Using MACE with MACE-MPA-0, I went through 14 crystals of space group C2/m that contain oxygen one at a time to find one with a density of 3.7 g/cm³, within 0.2 g/cm³.

For reference, the mean atomic mass of each candidate, known beforehand:

```
candidate  mean atomic mass (u)
CsTlO                    117.76
Mg4ZnO5                   24.26
Sc2Sn2O7                  39.94
Hf2VWO8                   59.98
Sr2TaAlO6                 47.92
Li2ZrNiO4                 28.47
Zr2HfTiO8                 44.73
Ba2LaRuO6                 61.06
MnPt3O8                   64.01
Ba2YTaO6                  64.05
Mg5HgO6                   34.84
Y2AlCu3O6                 40.95
Hf3NbO8                   63.03
TiC3O8                    17.66
```

Earlier results for crystals of space group C2/m that contain oxygen show that those with a higher mean atomic mass mostly have a higher density as well. That guides which candidate to try. First candidate: Hf2VWO8. Its density comes out at 8.1 g/cm³. That's too high, so next is a crystal with a lower mean atomic mass: TiC3O8, at 17.66 u. It gives 3.0 g/cm³. The last two results, joined by a straight line, point to a mean atomic mass of about 23.47 u. Among the candidates left, Mg4ZnO5 is nearest, with 24.26 u, and gives 4.1 g/cm³. Nothing found after three runs. The goal was 3.7 g/cm³, and the results point to a mean atomic mass somewhere between 17.66 u and 24.26 u. No candidate left to try sits in that range. The nearest value came from Mg4ZnO5, with 4.1 g/cm³.